At which share of Cd replaced by Hg does the lattice parameter a of CdTe (zinc blende) reach 6.465 Å, within 0.001 Å? We answer this with Stillinger-Weber calculations in LAMMPS 22 Jul 2025. Runs are only possible at the settings 0, 25, 50, 75 and 100 %.

Starting at 100 %, the result is 6.460 Å.

Since the first run already sat at the end of the range and fell short of the target, only settings on one side are left. Next is 75 %: 6.465 Å.

This meets the target of 6.465 Å within tolerance, and the search ends after two runs in total.